Which biaxial strain in the (001) plane gives Sr2HfTiO6 (Amm2) a minimum direct gap of 3.10 eV, to a tolerance of 0.02 eV? Runs with PBE in Quantum ESPRESSO settle the question. The available runs are limited to the settings -2, -1, 0, +1 and +2 %.

The search begins at 0 %, which gives 3.19 eV.

The result lies above the target. To learn which way to go, a second calculation is made at −1 %, giving 3.21 eV.

The last step went the wrong way, so the next run is at +1 %, on the other side. It gives 3.15 eV.

A linear estimate from the last two results places the target near +2.7 %. The closest setting that can be used is +2 %, which yields 3.07 eV.

Settings +1 % and +2 %, which are neighbours, give results either side of 3.10 eV, and neither lies within the tolerance, so no setting is found. The closest result is that of +2 %, namely 3.07 eV. A straight-line estimate puts the target at about +1.6 %.